Finding the thickness of a film with (11-20) faces at which MgZnSe2 (R3m) reaches the wanted ionisation energy

The task was to find, by calculation with PBE in VASP, the thickness of a film with (11-20) faces at which MgZnSe2 (R3m) has an ionisation energy of 6.120 eV within 0.010 eV. Keep in mind that we can run it at 4.1, 8.3, 12.4 and 16.6 Å, and at no other setting.

The first run was at 12.4 Å, with a result of 5.931 eV.

This is below the target, but a single run doesn't show which way to move. A second run at 16.6 Å gave 5.915 eV.

The result moved away from the target, so I went to the other side, to 4.1 Å, which gave 6.116 eV.

This result is close enough to 6.120 eV, so no further runs are needed. The search took three runs in total.